Adjustment of biaxial strain in the (010) plane to set the volume per atom of TiSi2 (Cmcm)

At which biaxial strain in the (010) plane does the volume per atom of TiSi2 (Cmcm) come to 14.540 Å³, within 0.010 Å³? Runs with PBE in VASP were made to find out. No runs were possible between or beyond the listed settings, which were 0, +0.5, +1 and +1.5 %.

At +1.5 %, the first run gave 14.634 Å³. The next setting, +0.5 %, was chosen on the side indicated by the fact that stretching a crystal usually gives it more volume, as the value so far was too high. It gave 14.434 Å³.

A straight line through the last two runs reached the target at about +1.03 %. The nearest setting available, +1 %, gave 14.533 Å³. That met the target of 14.540 Å³ within the tolerance, so the search stopped.

All runs described above are listed below in the order in which they were made.

```
strain (%)  volume per atom (Å³)
1.5                       14.634
0.5                       14.434
1                         14.533
```